Among 15 crystals that contain tin, I look for one with a formation energy of -1.45 eV/atom, allowing 0.09 eV/atom either way. Each candidate is calculated separately with MACE-MPA-0 in MACE.

I start from the volume per atom of each candidate, known from earlier calculations:

```
candidate   structure  volume per atom (Å³)
NiCu2SnS4       I-42m                  19.2
NiAuSnBi         P3m1                  21.8
SiSn3O8            C2                  13.4
LiAlSn2O6          R3                  10.9
SrSnSe3          Pnma                  28.0
ZnCd3Sn2O8         Pm                  12.8
BaSrHfSnO6     P4/mmm                  14.4
GeSn             Imm2                  29.1
NbSn2BiO6        Amm2                  17.5
HfSnSe4          Imma                  27.9
Li8TiSnO8        Amm2                  10.7
HfGeSn2O8       P-4m2                  27.7
Cu3Ag3Sn2         R3m                  17.1
MgSnTe2        P4/mmm                  30.0
SnPbO3           Amm2                  14.3
```

Earlier results on crystals that contain tin link a larger volume per atom to a higher formation energy in most cases, and I rely on that when picking candidates.

I begin the search with LiAlSn2O6 and obtain a formation energy of -2.14 eV/atom.

That is too low, so I turn to a crystal with a larger volume per atom: Cu3Ag3Sn2, whose volume per atom is 17.1 Å³. It gives 0.10 eV/atom.

The linear estimate from the last two results is a volume per atom of about 12.8 Å³. Among the remaining crystals, ZnCd3Sn2O8 with 12.8 Å³ is nearest, and its result is -1.49 eV/atom.

This candidate is the one I wanted, found after three runs.